Target mean nearest-neighbour distance in crystals of space group Cmmm

The mean nearest-neighbour distance of 12 crystals of space group Cmmm is calculated one by one with SCAN (VASP 6.6.1) until one reaches 1.7893 Å within 0.0300 Å. Mean atomic mass is available for every candidate:

```
candidate	mean atomic mass (u)
FeCo3	58.2
Nb5MoN6	53.7
TiW2MoSi8	61.3
TiGeO4	30.7
ZrHfSe4	97.6
TiW	115.9
HfGeO4	52.5
SiGeO4	27.5
AlWO4	45.8
TiNb5N6	49.7
NbV3O8	31.1
Ag2PbPBr	106.8
```

Among crystals of space group Cmmm, those with a higher mean atomic mass have mostly had a larger mean nearest-neighbour distance in earlier results, so the search uses mean atomic mass as a guide. Run 1, TiGeO4: mean nearest-neighbour distance 1.9084 Å. Above target, so lower mean atomic mass next: SiGeO4, mean atomic mass 27.5 u, gives 1.8023 Å. This is the crystal sought. Search closed.